**Finding the biaxial strain in the (0001) plane that gives SiC2 (P3m1) a target density**

We want the biaxial strain in the (0001) plane at which SiC2 (P3m1) has a density of 3.38 g/cm³, give or take 0.01 g/cm³. The runs below use CHGNet 0.3.0 in the chgnet package. The settings available are -3.6, -2.4, -1.2 and 0 %. No other values can be run.

The run at 0 % is the starting point, and it yields 3.32 g/cm³.

The value so far is too low. Since stretching a crystal usually lowers its density, the next setting to try is -1.2 %, and that gives 3.38 g/cm³. That is within the tolerance, so the search stops here.